### Finding the number of layers that gives ZrSeS (P3m1) a target band gap

The task is to find the number of layers at which ZrSeS (P3m1) has a band gap of 0.620 eV, to within 0.010 eV. The band gap is calculated with PBE+D3(BJ) in VASP 6.6.1. We are restricted to runs at 1, 2, 3 and 5 layers.

The search begins with a run at 3 layers, which gives 0.475 eV.

Since the result is too low and one point alone does not give a direction, a second run follows at 1 layer. The result is 0.619 eV.

The search is therefore complete after two runs, with the result within the tolerance.